Here we're looking for the share of Sc replaced by Al that gives ScN (rock salt) a volume per atom of 9.34 Å³, within 0.20 Å³. The calculations are done with MACE-MPA-0+D3(BJ) in MACE. Keep in mind that the choices are 0, 25, 50, 75 and 100 %. We can't do a run at any other setting.

Our first run is at 100 %, and it comes out at 8.06 Å³. Too low on the first try, and that was at the end of the range, so there is nothing further in that direction. We go to 50 %, which comes out at 9.99 Å³. If you draw a straight line through the last two points, it reaches the target near 67 %. So we go to 75 %, the closest available, and get 9.20 Å³. This result meets the target within the tolerance, and with three runs made, we're finished.